The task is to identify which of 13 crystals that contain zirconium reaches a phonon-limited resistivity at 300 K of 9.0 μΩ cm within 2.0 μΩ cm. Calculations with PBEsol in the unnamed code treat one candidate at a time. For each candidate, the Fermi velocity is known from earlier calculations and is given below.

| candidate | mean Fermi velocity (×10⁵ m/s) |
|---|---|
| Zr2PC (P-3m1) | 3.2 |
| ZrVB2 (P4/mmm) | 6.2 |
| ZrTiC2 (R-3m) | 5.4 |
| ZrTiGe2 (R-3m) | 4.0 |
| Zr2CN (R3m) | 4.5 |
| ZrVC2 (P-6m2) | 4.1 |
| ZrNbC2 (P4/mmm) | 6.7 |
| ZrTiC2 (P4/mmm) | 4.8 |
| Zr2TiAl (P4/mmm) | 3.4 |
| ZrHfB2 (P4/mmm) | 6.6 |
| LuZrN2 (R-3m) | 8.4 |
| MgZr3 (I4/mmm) | 2.6 |
| ZrTaGe2 (P4/mmm) | 4.6 |

Among crystals that contain zirconium, a higher Fermi velocity mostly goes with a smaller value of phonon-limited resistivity at 300 K, according to earlier results. The search makes use of this. The calculation for Zr2CN, taken first, yields 21.5 μΩ cm. Because the result is too high, ZrTiC2 (P4/mmm) is calculated next. Its Fermi velocity of 4.8 ×10⁵ m/s is higher, and it yields 20.8 μΩ cm. This result is too high, so the next candidate has a higher Fermi velocity: ZrTiC2 (R-3m), with 5.4 ×10⁵ m/s. It gives 15.7 μΩ cm. A linear estimate from the last two results puts the target near a Fermi velocity of 6.2 ×10⁵ m/s. The nearest remaining candidate is ZrVB2 (6.2 ×10⁵ m/s), which yields 9.7 μΩ cm. The crystal therefore meets the requirement, and no further candidate is examined.